## Biaxial strain in the (100) plane required for a target density in ZnNi2PdSb4 (P2/m)

The biaxial strain in the (100) plane at which the density of ZnNi2PdSb4 (P2/m) reaches 7.85 g/cm³, within 0.03 g/cm³, is sought by calculations with MACE-MPA-0 in MACE 0.3.16. Only the settings -3, -1.5, 0, +1.5 and +3 % are available for runs.

The first run, at -3 %, gives 8.39 g/cm³.

The value obtained so far is too high. Since stretching a crystal usually lowers its density, 0 % was run next, and 8.16 g/cm³ was obtained.

A straight line through the last two runs reaches the target at about +4.0 %. The nearest available setting, +3 %, gives 7.86 g/cm³.

The tolerance is met, and the search is concluded after three runs.